Which of 13 crystals of three elements has a Debye temperature of 322 K, within 20 K? Debye temperature is calculated one candidate at a time with GFN1-xTB in tblite 0.8.0. Earlier calculations give the volume per atom of each candidate:

```
candidate,structure,volume per atom (Å³)
In3AsP2,P-4m2,27.036
AlGa5As6,Cm,23.656
Al6SbP5,P3m1,21.964
Si4SnC5,Imm2,11.608
Al4As3P,R3m,21.561
Si7SnC8,F-43m,11.471
Si5Ge4Sn3,P3m1,25.324
Al2AsP,R3m,21.440
Cu3AuCl4,I4/mmm,18.161
In5As2P3,I-4m2,27.125
Si7GeSn2,Imm2,23.958
Ga2AsP,P3m1,23.172
Si4PbC5,R3m,12.322
```

For crystals of three elements, earlier results link a larger volume per atom mostly to a lower Debye temperature, which guides the next choice.

Beginning with Al4As3P, the result is 351 K.

This is too high, so a crystal with a larger volume per atom is taken next: Al6SbP5, whose volume per atom is 21.964 Å³. It gives 329 K.

This crystal lies within tolerance of the target, and the search is complete.